Target band gap of Y2InCu3O6 (C2/m): search over the pressure

The pressure is varied until the band gap of Y2InCu3O6 (C2/m) lies within 0.01 eV of 2.44 eV. The band gap is obtained with r2SCAN in the unnamed plane-wave code. Only the settings 0, 4, 8 and 12 GPa are available for calculation.

Starting at 0 GPa, the result is 2.18 eV.

A value that is too low at the end of the range leaves only one direction open. This was the case for the first run. The next run used 8 GPa. The calculation gave 2.37 eV.

Drawing a straight line through the last two runs gives about 10.9 GPa. At 12 GPa, the nearest available setting, the result is 2.44 eV.

This is within the tolerance. The search is complete.

The table below lists all runs described above in the order in which they were made.

```
pressure (GPa)  band gap (eV)
0                        2.18
8                        2.37
12                       2.44
```